## Required biaxial strain in its plane for a given ionisation energy of GeS (single layer)

For GeS (single layer) I looked for the biaxial strain in its plane that gives an ionisation energy of 5.321 eV, accepting a deviation of up to 0.005 eV. The calculations were done with r2SCAN in VASP 6.6.1. For this check, calculations are possible at -2.4, -1.2, 0, +1.2 and +2.4 % only, and I cannot add intermediate settings.

My first setting was 0 %, which gives 5.348 eV. That is too high, and one run does not tell me which direction to go, so I tried +2.4 % next. It gives 5.394 eV. The straight line through the last two results meets the target at about −1.4 %. At −1.2 %, the closest setting, the result is 5.324 eV. The result is within tolerance of the target, so no further runs are needed. Total: three runs.